### Matching a wanted band gap within crystals that contain indium

This section looks for a band gap of 0.293 eV, within 0.070 eV, among 10 crystals that contain indium. We compute the band gap of each candidate separately, with LAK in VASP 6.6.1. All structures were first relaxed with r2SCAN. The calculations here used those structures.

We already know the mean atomic mass of every candidate. The values are listed here.

\begin{tabular}{lrr}
\hline
candidate & structure & mean atomic mass (u) \\
\hline
GaInN2 & P-6m2 & 53 \\
Al2InSb2As & P3m1 & 81 \\
Ga3In2Sb5 & Imm2 & 105 \\
In2Ni3Sb2 & C2/m & 93 \\
InSnPS6 & R3 & 51 \\
In6PN5 & P3m1 & 66 \\
Y2Sc2AlInN6 & P2/m & 41 \\
YSc2In2N5 & Imm2 & 48 \\
InHO2 & Pmn2\_1 & 37 \\
GaIn2S3 & Immm & 66 \\
\hline
\end{tabular}

The choice follows a trend seen in earlier results for crystals that contain indium. Those with a higher mean atomic mass mostly have a smaller band gap.

The first candidate is InSnPS6. Its band gap comes out at 1.336 eV. The value exceeds the target. A higher mean atomic mass is called for. Al2InSb2As has 81 u and gives 0.329 eV. This crystal meets the target of 0.293 eV. No more candidates need testing.